Calculations with GFN1-xTB in tblite are used to find the biaxial strain in the (001) plane at which the strain normal to the plane of Si2GeN4 (Cc) comes to 1.53 %, to within 0.20 %. Calculations are available only at -2, -1, +1 and +2 %.

The search begins at +1 %, where the result is -0.75 %. So far the result is too low. It is known that a crystal that is stretched in a plane usually gets thinner across it. The search therefore moves to -1 %, and the result there is 0.76 %. A straight line through the last two runs reaches the target at about -2.0 %. The nearest available setting lies at -2 %, where the result is 1.55 %. The run at -2 %, giving 1.55 %, satisfies the target. The search is complete after three runs.